Using PBE+D4 in VASP 6.6.1, we calculate the electron affinity of 12 films that contain aluminium one by one until one comes within 0.06 eV of 3.47 eV. All geometries were relaxed with PBE beforehand.

Here is the band gap of each candidate, taken from earlier calculations.

| candidate | crystal structure | film | band gap (eV) |
|---|---|---|---|
| KAlBrF3(100) | – | 7 Å, Br at the surface | 4.44 |
| Al2O3(100) | C2/m | 11.6 Å | 4.34 |
| AlAs(110) | zinc blende | 8.1 Å | 1.16 |
| AlAgTe2(11-20) | R-3m | 8.2 Å | 2.14 |
| AlGaIn2N4(010) | Cm | 8.4 Å | 0.79 |
| KAlF4(100) | – | 7 Å, F at the surface | 6.37 |
| Al5As3P2(11-20) | R3m | 4.0 Å | 2.06 |
| AlBN2(010) | – | 10 Å, Al at the surface | 2.12 |
| KAlClF3(100) | – | 7 Å, Cl at the surface | 5.13 |
| Al2CuAgO4(11-20) | P-6m2 | 7.3 Å | 1.02 |
| LiAlS2(11-20) | R3m | 7.6 Å | 2.61 |
| Al2Ga2InSb5(11-20) | R3m | 8.9 Å | 0.75 |

To choose among the candidates, we lean on earlier results for films that contain aluminium. In those, a larger band gap mostly came with a smaller electron affinity. Starting with AlGaIn2N4(010), we get 4.55 eV. Too high, so the next candidate should have a larger band gap. We take Al2O3(100) (4.34 eV) and get 2.59 eV. A linear estimate based on the last two results lands at a band gap of about 2.75 eV. The nearest remaining candidate, LiAlS2(11-20) (2.61 eV), gives 3.49 eV. This is close enough to the target of 3.47 eV, so the search ends with this crystal after three runs.